Suppose we need a crystal with an ionisation energy of 5.79 eV, within 0.09 eV, from a set of 11 sheets that contain bromine. Calculations with HSE06@PBE in GPAW 26.7.0 are done for one candidate after another. The crystal structures had been relaxed beforehand with r2SCAN+D3(BJ). Earlier calculations give the band gap for every candidate, as listed in the following table.

| candidate | form | band gap (eV) |
|---|---|---|
| ZrPbBr6 | 3 layers | 3.922 |
| Nb2SeS3Br4 | 3 layers | 2.104 |
| BiBrO | 3 layers | 3.100 |
| ZrBrN | single layer | 3.149 |
| Mg4I5Br3 | 2 layers | 4.685 |
| BiBr3 | 2 layers | 3.651 |
| InBr3 | 2 layers | 3.934 |
| AuBr | 2 layers | 2.595 |
| IrBr3 | 2 layers | 2.917 |
| NbS2Br2 | single layer | 2.567 |
| Cd3Br4Cl2 | 2 layers | 4.340 |

Earlier results for sheets that contain bromine show that those with a larger band gap mostly have a higher ionisation energy. This guides the choice of the next candidate. Starting with ZrPbBr6, we obtain 7.46 eV. The result is too high. Following the rule of thumb, we pick NbS2Br2, which has a smaller band gap of 2.567 eV, and obtain 5.97 eV. The value lies above the target, so the next candidate should have a smaller band gap. We choose Nb2SeS3Br4 (2.104 eV) and obtain 5.79 eV. That settles the search: this crystal is the one that was looked for.